This section asks what pressure brings the lattice parameter c of CoPdPtSi3 (P4mm) to 8.974 Å. A tolerance of 0.010 Å applies, and the calculations use PET-OMat-S in UPET. No settings other than 0, 5, 10, 15 and 20 GPa can be run.

At 20 GPa, the first calculation gives 8.873 Å.

The value so far is too low. It is known that pressure usually shortens the lattice parameters. The next run therefore uses 10 GPa, which gives 8.977 Å.

The target of 8.974 Å is thus met within the tolerance. The search ends after two runs.